Out of 16 crystals of space group P-31c, we want the one with a formation energy of -2.34 eV/atom within 0.06 eV/atom. The formation energy comes from PBE+U calculations in VASP, done candidate by candidate.

For every candidate we already know the mean atomic mass. It is listed below.

```
candidate,mean atomic mass (u)
TbCrTeO6,48.3
SrMgMnF6,31.2
MgNiCuF6,28.9
LiZnFeF6,26.9
BaLiFeF6,34.9
SrMgCoF6,31.6
CdFeCuF6,38.4
CaCoAgF6,35.7
NdCoSeO6,42.0
CaLiCrF6,23.7
SrCrInF6,40.9
VCdAuF6,52.7
BaLiNiF6,35.2
MnAlCuF6,28.8
Mn2Ag2B2O7,35.3
MnCdCuF6,38.3
```

For crystals of space group P-31c, earlier results show a formation energy that is mostly higher where the mean atomic mass is higher. We let this guide which candidate to try.

Our first calculation is for NdCoSeO6: -2.01 eV/atom. Too high. The next candidate is MnCdCuF6, with a lower mean atomic mass of 38.3 u, and it gives -2.39 eV/atom. That meets the target of -2.34 eV/atom within the tolerance, and the search stops here.